Finding a crystal with a chosen effective electron mass among crystals that contain nitrogen

The aim is to find, among 13 crystals that contain nitrogen, one whose effective electron mass comes to 0.505 mₑ, within 0.010 mₑ. I ran PBEsol in VASP 6.6.1 for one candidate at a time. For reference, this table shows the band gap of each candidate from earlier calculations.

```
candidate    structure  band gap (eV)
Y2GaN3              R3            1.6
Sr3CaZn2N4        Amm2            0.8
YGa2N3            P3m1            1.3
YHfNO2            Pmma            0.9
Y4GaN5            R-3m            0.5
AlGaIn6N8         P3m1            0.3
Sc3InN4           Cmmm            0.7
Y2ScInN4          P2/m            0.7
ScIn3B2N6           Cm            0.5
Sr3Si6N2O12        P-3            4.5
YAl4N5            I4/m            2.3
CaBe2N2         I4/mcm            2.4
ZnGeN2            R-3m            0.7
```

I chose candidates using a trend from earlier results for crystals that contain nitrogen. Within this group, a larger band gap is mostly accompanied by a larger effective electron mass.

1. For the first candidate, ScIn3B2N6, I obtained 0.193 mₑ.
2. Too low. I picked YAl4N5 next, with a larger band gap of 2.3 eV, and obtained 0.389 mₑ.
3. That is too low, so I moved to a crystal with a larger band gap: CaBe2N2, at 2.4 eV. It gave 0.499 mₑ.

The value is close enough to 0.505 mₑ, so this crystal is the one I wanted, found after three runs.